We search 10 crystals of space group Cmcm for one with a band gap of 2.175 eV, within 0.100 eV, computing candidates one by one with HSEsol in VASP. Structural relaxation was done separately, with r2SCAN. Each candidate's mean atomic mass is known beforehand and given below.

| candidate | mean atomic mass (u) |
|---|---|
| CrPO4 | 24.49 |
| VCrO4 | 27.82 |
| Ag2S | 82.60 |
| Ag2Se | 98.24 |
| MnSO4 | 25.17 |
| SrO2 | 39.87 |
| Ag2Te | 114.45 |
| CuAgS | 67.83 |
| Ge3Pb | 106.27 |
| CsCu2Br3 | 83.29 |

The choice is guided by earlier results for crystals of space group Cmcm: where the mean atomic mass is higher, the band gap is mostly smaller.

First up is Ag2Se: 1.318 eV.

Too low. Moving to a lower mean atomic mass, we try Ag2S (82.60 u) and get 2.108 eV.

Here the search ends, since this is the crystal that was looked for.